The aim is to find the pressure for which MoSi2 (I4/mmm) has a change in volume per atom of −4.75 %, to within 0.20 %. Calculations with SevenNet-l3i5, carried out in SevenNet 0.13.0, serve this purpose. Calculations can be performed only at the following settings: 3, 6, 9 and 12 GPa.

At 12 GPa, the first run produces a value of −5.23 %. The search began at the edge of the range of settings, where the computed value proved too low. All remaining candidates lie on a single side, and among them 6 GPa is examined next, with a result of −2.77 %. As the target falls between the results for 6 GPa and 12 GPa, the next calculation is performed at 9 GPa, an intermediate setting. It returns −4.03 %. Between the neighbouring settings 9 GPa and 12 GPa the computed value passes through the target of −4.75 %, but neither calculation comes within the tolerance. The best available result is that of 12 GPa, at −5.23 %, while a linear estimate between the two places the target near 10.8 GPa.